# Tuning the mean nearest-neighbour distance of BaTiO3 (P4mm) by strain along [100] under uniaxial stress

The task is to find the strain along [100] under uniaxial stress for which the mean nearest-neighbour distance of BaTiO3 (P4mm) equals 2.094 Å, allowing 0.001 Å. Runs are done with r2SCAN in VASP 6.6.1. Only -2, -1, 0, +1 and +2 % can be run, and nothing else is available.

At 0 % the result is 2.096 Å. The result is too high, and stretching a crystal usually moves its atoms apart. Moved to -2 % accordingly, which gives 2.084 Å. The results at -2 % and 0 % fall either side of the target. A run at -1 %, between them, comes out at 2.090 Å. Neither -1 % nor 0 % is within tolerance, though the target (2.094 Å) lies between their results and the two are neighbouring settings. The closer of the two is 0 %, with 2.096 Å. By straight-line interpolation the target would be reached near -0.3 %.